# Exercise: finding a target maximum atomic spin moment among crystals of four elements

We search 9 crystals of four elements for a maximum atomic spin moment of 3.328 μB, with a tolerance of 0.100 μB, calculating one candidate at a time with AM05 in Quantum ESPRESSO 7.5. The geometries come from an earlier relaxation with PBEsol.

For each candidate the density of states near the Fermi level is known from earlier work, and the values are shown below.

| candidate | structure | DOS within 0.2 eV of the Fermi level (states/eV per atom) |
|---|---|---|
| Mn3Ni2PtSb3 | P3m1 | 0.252 |
| La2ScFeSe6 | Fm-3m | 0.546 |
| Fe2CoCuB4 | Imm2 | 0.529 |
| Nb3Co3SiGe2 | P-62m | 0.847 |
| Fe2CoNiB4 | Pm | 0.551 |
| Ti3Co3SiGe2 | P-62m | 0.827 |
| Co2PdPt3Si3 | Amm2 | 0.737 |
| Fe2RuBiO6 | R3 | 0.519 |
| FeRuBi2O6 | R3 | 0.579 |

Earlier results for crystals of four elements show that those with a higher density of states near the Fermi level mostly have a smaller maximum atomic spin moment, and we use this to guide the choice.

1. First, Ti3Co3SiGe2 is calculated, giving a maximum atomic spin moment of 0.001 μB.
2. Since the value is too low, we try Fe2RuBiO6, whose density of states near the Fermi level is lower at 0.519 states/eV per atom. The result is 3.367 μB.

This crystal meets the requirement, so no further candidates need to be checked.